Our goal is a defect formation energy of 7.62 eV, within 0.40 eV, among 9 scandium vacancies. We compute the defect formation energy of one candidate after another with MACE-MPA-0 in MACE 0.3.16. Earlier calculations give the outward shift of the neighbours of each candidate:

```json
[
  {"candidate": "YScO3", "crystal structure": "C2/m", "defect": "Sc vacancy, cell of 29 atoms", "mean outward shift of neighbours (Å)": 0.288},
  {"candidate": "ScInO3", "crystal structure": "R32", "defect": "Sc vacancy, cell of 39 atoms", "mean outward shift of neighbours (Å)": 0.222},
  {"candidate": "ScAl2InO6", "crystal structure": "R3", "defect": "Sc vacancy, cell of 39 atoms", "mean outward shift of neighbours (Å)": 0.189},
  {"candidate": "Sc2SnPbO6", "crystal structure": "R3", "defect": "Sc vacancy (site 2 of 2), cell of 29 atoms", "mean outward shift of neighbours (Å)": 0.244},
  {"candidate": "Sc3Ga8Au3", "crystal structure": "Immm", "defect": "Sc vacancy (18-fold site), cell of 27 atoms", "mean outward shift of neighbours (Å)": -0.017},
  {"candidate": "Sc2GaInO6", "crystal structure": "R3", "defect": "Sc vacancy (site 1 of 2), cell of 39 atoms", "mean outward shift of neighbours (Å)": 0.214},
  {"candidate": "ScSn3", "crystal structure": "P6_3/mmc", "defect": "Sc vacancy, cell of 23 atoms", "mean outward shift of neighbours (Å)": -0.017},
  {"candidate": "ScAl3N4", "crystal structure": "Pmm2", "defect": "Sc vacancy, cell of 31 atoms", "mean outward shift of neighbours (Å)": 0.224},
  {"candidate": "Sc3AlGa2N6", "crystal structure": "Cm", "defect": "Sc vacancy (site 1 of 3), cell of 35 atoms", "mean outward shift of neighbours (Å)": 0.164}
]
```

Earlier results on scandium vacancies point to a trend: where the outward shift of the neighbours is larger, the defect formation energy is mostly higher. This trend guides the choice.

We start with the Sc vacancy in Sc2GaInO6, whose defect formation energy comes out at 12.39 eV. The value is too high. Next comes the Sc vacancy in Sc3AlGa2N6, whose outward shift of the neighbours of 0.164 Å is smaller, and it gives 7.20 eV. Joining the last two results with a straight line, we expect the target near an outward shift of the neighbours of 0.168 Å. The nearest candidate left is the Sc vacancy in ScAl2InO6, with 0.189 Å. It yields 12.05 eV. The three runs do not produce a match. We expect the wanted crystal to have an outward shift of the neighbours between 0.164 Å and 0.189 Å, based on the results so far and the guiding rule, yet no untried candidate falls between these values. The closest result remains 7.20 eV, for the Sc vacancy in Sc3AlGa2N6.